Which of 8 fluorine-doped crystals has a change in volume per atom of 1.364 %, to within 0.200 %? I answer it with PBE+D3(BJ) in the unnamed code, one candidate after another. The table below lists the distance to the site's neighbours of each candidate from earlier calculations.

| candidate | crystal structure | defect | mean distance to neighbours (Å) |
|---|---|---|---|
| WMoSe2S2 | P-6m2 | F-doped, cell of 24 atoms | 2.29 |
| MgSnO2 | Cm | F-doped, cell of 32 atoms | 2.35 |
| WMoS2O2 | P-6m2 | F-doped, cell of 24 atoms | 2.23 |
| WS2 | P6_3/mmc | F-doped, +2.4% biaxial strain in the (0001) plane, cell of 24 atoms | 2.34 |
| SnO | Pmn2_1 | F-doped, cell of 32 atoms | 2.37 |
| CdSn2O3 | C2/m | F-doped, cell of 36 atoms | 2.47 |
| ZnSn3O4 | Pmm2 | F-doped, cell of 32 atoms | 2.20 |
| VWO4 | P-6m2 | F-doped, cell of 24 atoms | 2.16 |

The choice follows a trend from earlier results for fluorine-doped crystals: a larger distance to the site's neighbours mostly comes with a larger change in volume per atom.

1. My first calculation is for F-doped WMoSe2S2 and gives −0.689 %.
2. Since the result lies below the target, I pick F-doped SnO, whose distance to the site's neighbours is larger at 2.37 Å. It gives −0.167 %.
3. That is too low, so I take a crystal with a larger distance to the site's neighbours next: F-doped CdSn2O3, whose distance to the site's neighbours is 2.47 Å. It gives 1.347 %.

That is within the tolerance, so this is the crystal the search was for.